One candidate at a time, the density is calculated with PBE in the unnamed code until one of 12 crystals of space group I4_1/amd gives 2.66 g/cm³ within 0.40 g/cm³.

Known in advance for all candidates: the mean atomic mass.

| candidate | mean atomic mass (u) |
|---|---|
| ZrO2 | 41.07 |
| P | 30.97 |
| BeRh2 | 71.61 |
| Pd | 106.42 |
| SnO2 | 50.24 |
| BeTe2 | 88.07 |
| Mg2O | 21.54 |
| Hf | 178.49 |
| Mo2N | 68.64 |
| Sr2Tl | 126.54 |
| Re | 186.21 |
| Sr | 87.62 |

For crystals of space group I4_1/amd, mean atomic mass and density have mostly risen together in earlier results: a higher mean atomic mass, a higher density. Candidates are picked accordingly. First run on ZrO2: 4.68 g/cm³. The result is too high. The next candidate is Mg2O, with a lower mean atomic mass of 21.54 u. It gives 2.56 g/cm³. That matches the target within tolerance. The search ends with this crystal.